Search over biaxial strain in the (001) plane for a target density in Sr3HfTiO7 (I4mm)

We looked for the biaxial strain in the (001) plane at which Sr3HfTiO7 (I4mm) has a density of 5.80 g/cm³, to within 0.02 g/cm³, using r2SCAN in VASP. Calculations could be set up at -2.4, -1.2, 0, +1.2 and +2.4 % and at no other settings.

The search began at 0 %. The result was 6.01 g/cm³.

Because stretching a crystal usually lowers its density and the last result was too high, the next setting followed directly: +2.4 %. Its run gave 5.81 g/cm³.

The value was within the tolerance, so we stopped after two runs.